Goal: find a crystal among 11 crystals of space group R-3 with a longitudinal speed of sound of 5.927 km/s ± 0.100 km/s. Each candidate gets its own SevenNet-l3i5 run in SevenNet. Here is the known mean atomic mass for every candidate:

```
candidate,mean atomic mass (u)
Li2TaNbS6,48.01
Li2NbAsO6,27.77
Li2NbBiO6,41.18
Ni3PtAs8,80.88
AlGaS3,38.58
Lu3AlO6,64.79
SnPbBi2O6,83.99
ScAlO3,23.99
Li2NbSbO6,32.45
W3SeO12,51.40
ScAlIn2O6,39.76
```

Past results on crystals of space group R-3 point one way. A higher mean atomic mass usually comes with a lower longitudinal speed of sound, and that helps decide what to try.

Starting with W3SeO12, the calculated longitudinal speed of sound is 5.489 km/s.

That's too low, so next is a crystal with a lower mean atomic mass: Li2TaNbS6, at 48.01 u. It gives 4.815 km/s.

With Li2TaNbS6, the result moved off target despite its mean atomic mass. The search goes on. Since the value is too low, the next candidate is Li2NbSbO6, with a lower mean atomic mass of 32.45 u. Its result is 7.256 km/s.

A straight line through the last two results puts the target at a mean atomic mass of about 40.92 u. Among the remaining candidates, Li2NbBiO6 comes nearest, at 41.18 u. It gives 5.958 km/s.

This crystal fits the target of 5.927 km/s. The search ends here.